The question was which of 12 crystals that contain indium reaches a volume per atom of 18.40 Å³ within 0.80 Å³, and we answered it by calculating one candidate at a time with MACE-MPA-0 in MACE. The mean atomic mass, already known for every candidate, is listed below.

\begin{tabular}{lr}
\hline
candidate & mean atomic mass (u) \\
\hline
LuYInNi2 (Amm2) & 99.2 \\
Al7InN8 (P-3m1) & 26.0 \\
Al2In3As5 (Imm2) & 77.3 \\
GaIn2Sb3 (P3m1) & 110.8 \\
InPt5P (P4/mmm) & 160.2 \\
GaIn2Sb2P (I-4m2) & 95.6 \\
AlInP2 (R-3m) & 50.9 \\
Sc3InO (Pm-3m) & 53.1 \\
YScInN3 (Pm) & 48.5 \\
InGaZnO4 (Imma) & 44.8 \\
Sc2InN3 (I4/mmm) & 41.1 \\
Ga4InN5 (R-3m) & 46.4 \\
\hline
\end{tabular}

The choice is guided by earlier results for crystals that contain indium, in which a higher mean atomic mass mostly came with a larger volume per atom.

The search began with InGaZnO4, with a result of 12.01 Å³.

Since the result is too low, we chose Al2In3As5, whose mean atomic mass is higher at 77.3 u, and obtained 26.93 Å³.

Joining the last two results by a straight line suggests a mean atomic mass of roughly 58.7 u. The closest remaining candidate is Sc3InO, at 53.1 u, which yields 17.96 Å³.

The result falls within the tolerance, so this is the crystal the search was looking for.